This entry searches 10 crystals that contain niobium for a mean nearest-neighbour distance of 2.581 Å. A deviation of 0.030 Å is accepted. Each candidate is calculated in turn with PBE in Quantum ESPRESSO. Already known for all candidates is the mean atomic mass. It appears in the table.

```
candidate    structure  mean atomic mass (u)
Ba2NbSnO6         Pmm2                    58
HfTaNb2MoC5       Imm2                    70
Nb3Al5            Pmmm                    52
ZrHfNb2O8         Pmm2                    49
SrLaNbZnO6       F-43m                    48
Nb4AlC3       P6_3/mmc                    54
Zr2HfNbO8         Pmm2                    48
NbCu2           P6_422                    73
NbS          NiAs type                    62
NbWMo            P-3m1                   124
```

For crystals that contain niobium, the mean atomic mass and the mean nearest-neighbour distance tend to rise together. A higher mean atomic mass usually means a larger mean nearest-neighbour distance. The search uses this pattern. Candidate one is ZrHfNb2O8. The calculated value is 2.050 Å. A result that is too low calls for a higher mean atomic mass. The candidate NbCu2 has 73 u. It yields 2.594 Å. With this result the search is complete after two runs. This crystal is the answer.